# Finding the strain along [010] under uniaxial stress at which LuSbAs (C2) reaches a target uniaxial stress

Target: a uniaxial stress of -4.406 GPa ± 0.600 GPa for LuSbAs (C2). Runs with PBEsol in VASP vary the strain along [010] under uniaxial stress until the target is met. Runs are possible only at -3, -1.5, +1.5 and +3 %.

A run at -3 % opens the search with -5.700 GPa. Because more stretching needs more tensile stress, a value that is too low calls for a step toward +1.5 %. That run yields 1.782 GPa. Since the results at -3 % and +1.5 % bracket the target, we try -1.5 % in between and get -2.585 GPa. No setting reaches -4.406 GPa within the tolerance. -3 % and -1.5 % are neighbours, and their results bracket the target, but neither lies within the tolerance. The closest is -3 %, with -5.700 GPa. A straight line between the two results reaches -4.406 GPa at about -2.4 %.